Volume per atom of SrS (rock salt) tuned by pressure

The question was at which pressure the volume per atom of SrS (rock salt) came to 24.396 Å³, within 0.100 Å³. This was answered by PBEsol calculations in VASP. Settings available for the runs: 0, 2, 4, 6 and 8 GPa. Nothing in between could be run.

Run 1 was made at 0 GPa and gave 26.683 Å³.
The value so far was too high. Since pressure lowers the volume per atom, the next run used 2 GPa, on the side this pointed to, and gave 25.770 Å³.
Since the last step had not gone far enough, the next run went further, to 4 GPa, and gave 24.999 Å³.
A straight line through the last two runs reached the target at about 5.6 GPa. The nearest available setting was 6 GPa, which gave 24.332 Å³.
The result lay within the tolerance, so the search stopped there.